Calculations with GFN1-xTB in tblite 0.8.0 are used to find the strain along [110] under uniaxial stress at which the volume per atom of GaAs (zinc blende) equals 24.20 Å³ to within 0.03 Å³. Within this work, runs are possible at -2.4, -1.2, 0, +1.2 and +2.4 % and at no other settings.

Starting at −1.2 %, the calculation gives 23.95 Å³. It is known that stretching a crystal usually gives it more volume. With the present value too low, the next run therefore uses 0 %, which yields 24.09 Å³. Linear estimation from the last two runs gives about +0.9 %. Of the available settings, +1.2 % lies nearest, and it yields 24.21 Å³. Here the tolerance is met, and the search stops after three runs in total.